At which biaxial strain in the (001) plane does the density of Sr2TiMnO6 (Fm-3m) reach 5.691 g/cm³, within 0.020 g/cm³? We answer this with LDA calculations in VASP. Our calculations admit no settings other than -2.4, -1.2, 0, +1.2 and +2.4 %.

We begin at -1.2 % and obtain 5.770 g/cm³. So far the value is too high. Given that stretching a crystal usually lowers its density, the search turns to 0 %, where the calculation yields 5.678 g/cm³. Here the result reaches the target of 5.691 g/cm³ within the tolerance, and the search ends.